**Adjustment of the static permittivity of CsRbH2 (P4/mmm) by variation of the biaxial strain in the (110) plane**

Sought is the biaxial strain in the (110) plane at which CsRbH2 (P4/mmm) has a static permittivity of 12.8 (within 0.1). Calculations with PBEsol in Quantum ESPRESSO are used for this. No settings other than -2.4, -1.2, 0 and +1.2 % are accessible for the runs.

The search is started at 0 %, where 13.0 results. The value is too high. Since the direction is not yet known, -2.4 % is tried next, and 12.1 is obtained.

The results at -2.4 % and 0 % lie on either side of the target. A run at -1.2 %, in between, gives 12.4. Between the neighbouring settings -1.2 % and 0 % the target of 12.8 is crossed, yet neither result falls within the tolerance. The best result, 13.0, was obtained at 0 %. If a straight line is drawn between the two results, 12.8 is reached at about -0.4 %.